Finding a specified effective electron mass among crystals of space group P-3m1

The question is which of 13 crystals of space group P-3m1 has an effective electron mass of 0.133 mₑ, within 0.030 mₑ. We calculate the effective electron mass for one candidate at a time, with r2SCAN+rVV10 in VASP. Structural relaxation was done beforehand, with rev-vdW-DF2.

Earlier calculations already give the band gap for every candidate. These values are collected in the following table.

<table>
<tr><th>candidate</th><th>band gap (eV)</th></tr>
<tr><td>Ga2Ge2O5</td><td>0.8</td></tr>
<tr><td>NiH2O2</td><td>2.5</td></tr>
<tr><td>PtSn2Se2S4</td><td>0.6</td></tr>
<tr><td>Y2Ge2Te5</td><td>1.0</td></tr>
<tr><td>BSbN2</td><td>1.7</td></tr>
<tr><td>CdPbTe2</td><td>0.4</td></tr>
<tr><td>Ba2Bi2Se5</td><td>0.7</td></tr>
<tr><td>Cd2Bi2Se5</td><td>0.6</td></tr>
<tr><td>HfSnS4</td><td>1.3</td></tr>
<tr><td>Pb2Bi2Se5</td><td>0.6</td></tr>
<tr><td>Sc2Ge2O5</td><td>1.1</td></tr>
<tr><td>Ge2Sb2S5</td><td>0.5</td></tr>
<tr><td>Sr2Bi2Se5</td><td>0.9</td></tr>
</table>

To guide the choice, we rely on a trend seen in earlier results for crystals of space group P-3m1: where the band gap is larger, the effective electron mass is mostly larger as well.

The first calculation, for Ga2Ge2O5, gives 0.892 mₑ.

We are above the target and go to a smaller band gap: the calculation for CdPbTe2, with a band gap of 0.4 eV, yields 0.108 mₑ.

The calculation for CdPbTe2 gives 0.108 mₑ, which meets the target of 0.133 mₑ. In total, two runs were needed.